The question is at which biaxial strain in the (010) plane the mean nearest-neighbour distance of MoB (Cmcm) reaches 2.081 Å, within 0.001 Å. Calculations with PBEsol in the unnamed plane-wave code answer it. The only settings that can be computed are -0.5, 0, +0.5 and +1 %.

At 0 %, the first run gives 2.073 Å. At this point the value is too low. The relevant fact is that stretching a crystal usually moves its atoms apart. This points to +1 % as the next setting. The run gives 2.088 Å.

The last two runs define a straight line. That line meets the target at about +0.53 %. The next run is at the nearest available setting, +0.5 %, and gives 2.081 Å. This is within the tolerance of the target. The search stops here.